Candidates: 11 crystals that contain silicon. Wanted: an elastic constant C11 of 113 GPa, allowing 9 GPa. Each is calculated in turn with PBEsol in CP2K.

Volume per atom for each candidate, from earlier calculations:

```
candidate     structure  volume per atom (Å³)
SiSn           P6_3/mmc                27.804
SiSn3             P-4m2                32.273
TiSiS4         I4_1/amd                18.868
LiPd2Si         Heusler                12.772
Ca6SiBiN2         Fm-3m                22.482
WSiO4             I-4m2                10.737
SiGe              P-3m1                21.858
W2SiB             P-6m2                12.896
NiRuSi     half-Heusler                13.641
Si7Sn             P-4m2                21.956
SiPb3             P-4m2                37.017
```

For crystals that contain silicon, a larger volume per atom has mostly gone with a lower elastic constant C11 in earlier results. This guides the choice here.

1. Started with WSiO4. Its elastic constant C11 comes out at 364 GPa.
2. Going to a larger volume per atom because the value is too high: SiPb3, volume per atom 37.017 Å³, result 48 GPa.
3. From a linear estimate the target should lie at a volume per atom of about 31.611 Å³. The nearest candidate still untried is SiSn3, at 32.273 Å³, which gives 81 GPa.
4. A straight line through the last two results puts the target at a volume per atom of about 27.673 Å³. Nearest of those left is SiSn, at 27.804 Å³, and it gives 110 GPa.

This crystal meets the target of 113 GPa. Search ended after four runs.